### Finding the share of Cl replaced by Br that gives AgCl (rock salt) a target electronic permittivity

At which share of Cl replaced by Br does the electronic permittivity of AgCl (rock salt) reach 5.655, within 0.050? Calculations with PBE in VASP 6.6.1 answer this. Calculations are available only at the following settings: 0, 25, 50, 75 and 100 %.

The search begins at 0 %, with a result of 4.947. The opening run took the outermost setting and fell short of the target. This leaves a single direction open. Moving to 50 % gives 5.395. Drawing a straight line through the last two results puts the target near 79 %. At the nearest setting, 75 %, the result is 5.634. With this value inside the tolerance, no further runs are needed.